On finding a specified density among crystals of space group P2_1/m that contain antimony

The target is a density of 7.9 g/cm³, with a tolerance of 0.1 g/cm³, and the candidates are 8 crystals of space group P2_1/m that contain antimony. Their density is calculated individually with PBE in GPAW. The following table lists the candidates together with the mean atomic mass of each, already known.

```
candidate,mean atomic mass (u)
Si2GeSb4,87.98
LiSbSe2,71.66
BaSb2,126.95
Mn2Cu2SbAs,72.27
Re2SbS2,111.66
LiSbS2,48.21
Sb2Se3,96.09
Mo2SbS2,75.56
```

Within crystals of space group P2_1/m that contain antimony, those with a higher mean atomic mass have in earlier results mostly shown a higher density. The next candidate is chosen with this in mind.

Starting with Si2GeSb4, one obtains 4.4 g/cm³.

Too low a result calls for a higher mean atomic mass. The candidate Re2SbS2, at 111.66 u, gives 9.9 g/cm³.

A straight line through the two latest results reaches the target at a mean atomic mass near 103.05 u. With 96.09 u, Sb2Se3 is the nearest remaining candidate and gives 5.2 g/cm³.

For the target of 7.9 g/cm³, the required mean atomic mass lies between 96.09 u and 111.66 u, as follows from the results collected and the rule applied in the search. No untried candidate has a mean atomic mass within these bounds, so the search closes with no match. The closest result was that of Re2SbS2, 9.9 g/cm³.